Using PET-OMat-S in UPET, candidates from 10 crystals that contain zirconium are calculated in turn to find a bulk modulus of 36.61 GPa, within 9.00 GPa.

Earlier calculations give the formation energy of every candidate:

<table>
<tr><th>candidate</th><th>structure</th><th>formation energy (eV/atom)</th></tr>
<tr><td>ZrSi3Ge2C2</td><td>Pm</td><td>-0.03</td></tr>
<tr><td>ZrHf2Ti5N4</td><td>Amm2</td><td>-1.32</td></tr>
<tr><td>BaLu2Zr</td><td>P-6m2</td><td>0.25</td></tr>
<tr><td>Zr2Ni4PdIrSi8</td><td>Pm</td><td>-0.50</td></tr>
<tr><td>ZrTaN2</td><td>P-3m1</td><td>-1.18</td></tr>
<tr><td>ZrTaInC</td><td>P-6m2</td><td>-0.59</td></tr>
<tr><td>ZrGe5Pb4</td><td>I-4</td><td>0.30</td></tr>
<tr><td>MgZr3</td><td>Cu3Au type</td><td>0.02</td></tr>
<tr><td>ZrMoN2</td><td>P4/mmm</td><td>-0.96</td></tr>
<tr><td>ZrW3N4</td><td>P3m1</td><td>-0.33</td></tr>
</table>

Guide for the choice: in earlier results for crystals that contain zirconium, formation energy and bulk modulus mostly move in opposite directions, a higher formation energy with a lower bulk modulus.

A first calculation for MgZr3 gives 71.36 GPa.

The value lies above the target. A higher formation energy is called for, and BaLu2Zr, at 0.25 eV/atom, gives 33.82 GPa.

This is the crystal sought, and the search ends.